This search covers 13 crystals of three elements. The target minimum direct gap is 0.658 eV, with a tolerance of 0.100 eV. One candidate at a time is calculated with r2SCAN+SOC, using VASP. The structures used here were not relaxed with the same method. Their relaxation had been done with r2SCAN. The table below lists the mean atomic mass of each candidate. These values are already known.

```
candidate,structure,mean atomic mass (u)
SrSnO3,cubic perovskite,50.87
Ge2SnN4,Pm,45.71
SiGe2Sn,P-4m2,73.01
BaTiO3,cubic perovskite,46.64
CsSnBr3,cubic perovskite,98.27
MgHfN2,P3m1,57.70
AgGaS2,P-4m2,60.43
TiFe2Si,Heusler,46.91
BaCeO3,cubic perovskite,65.09
BaCu2Se2,I4/mmm,84.47
K3AuGe4,Pmmn,75.60
CsLi3S2,P-3m1,36.31
Al2SbP,R3m,51.67
```

Earlier results for crystals of three elements show a pattern. Those with a higher mean atomic mass mostly have a smaller minimum direct gap. This guides our choice among them. BaCeO3 is the first candidate. It gives a minimum direct gap of 2.420 eV. The result is too high. The search moves to a higher mean atomic mass. The next candidate is BaCu2Se2, at 84.47 u. It yields 0.629 eV. This is within the tolerance of the target. This crystal is the one we were looking for.